### Finding the pressure that gives SrRuO3 (Cmcm) a chosen mean nearest-neighbour distance

This search looks for the pressure that gives SrRuO3 (Cmcm) a mean nearest-neighbour distance of 2.0483 Å. The tolerance is 0.0040 Å. Each run uses PBEsol in SIESTA 5.4.2. Settings are fixed in advance. They are 0, 5, 10 and 20 GPa, and runs are possible at these only.

First run: at 0 GPa, the value is 2.0893 Å. So far the result is too high. Since pressure usually brings the atoms closer together, the search moves to 10 GPa. That run gives 2.0621 Å.

The change helped but was not enough. A run further on, at 20 GPa, gives 2.0402 Å. No setting meets the target. Its value, 2.0483 Å, falls between the results for 10 GPa and 20 GPa. These two settings are neighbours. Both miss by more than the tolerance. 20 GPa comes closest, with 2.0402 Å. Linear interpolation puts the target at about 16.3 GPa.